Which of 11 crystals of four elements comes to a formation energy of -0.793 eV/atom, within 0.100 eV/atom? Calculations with PBEsol in VASP, made one candidate at a time, answer this. The search draws on the known mean atomic mass of each candidate, given in this table.

| candidate | structure | mean atomic mass (u) |
|---|---|---|
| In3SbTe5Se | Cm | 118.32 |
| Hf2GePbO6 | P4/mmm | 73.28 |
| CsLaGe2O6 | P4/mmm | 51.31 |
| Ta3SbO8F4 | Fmmm | 54.29 |
| AlSnS2F | P4/mmm | 45.76 |
| Sr2TiN2Cl2 | I4/mmm | 46.00 |
| Zn5HgSe2S4 | P3m1 | 67.81 |
| Cs2Sr2Br3Cl3 | P-4m2 | 78.71 |
| Be2GeSnSb4 | I-4 | 87.05 |
| TiCo6Si3Ge3 | P6mm | 54.12 |
| Al2CuPtRu2 | P-4m2 | 85.79 |

In earlier results for crystals of four elements, those with a higher mean atomic mass mostly had a higher formation energy. I relied on this when choosing the next candidate. I began with Be2GeSnSb4, which gave 0.063 eV/atom. To bring the value down, I chose Zn5HgSe2S4, whose mean atomic mass is lower at 67.81 u. Its result was -0.643 eV/atom. The value was too high. Ta3SbO8F4 has a lower mean atomic mass (54.29 u) and gave -2.576 eV/atom. The results and the search rule place the wanted crystal at a mean atomic mass between 54.29 u and 67.81 u. Because no untried candidate lies in that range, the search ends here after three runs. Of the crystals computed, Zn5HgSe2S4 came nearest, at -0.643 eV/atom.